Which biaxial strain in the (001) plane gives Sr3Mo2O7 (I4/mmm) a density of 5.55 g/cm³, within 0.01 g/cm³? We address this with RPBE calculations in SIESTA. Calculations are available only at -2, -1, 0, +1 and +2 %.

We start at -1 %. This gives 5.64 g/cm³. The current result is too high. It is known that stretching a crystal usually lowers its density. This points to 0 %, which yields 5.57 g/cm³. The change moved toward the target but fell short. The next run goes further, to +1 %. This yields 5.50 g/cm³. The target of 5.55 g/cm³ lies between the results for 0 % and +1 %. These are neighbouring settings. Neither result lies within the tolerance. The closest is 0 %, with 5.57 g/cm³. Linear interpolation reaches the target at about +0.3 %.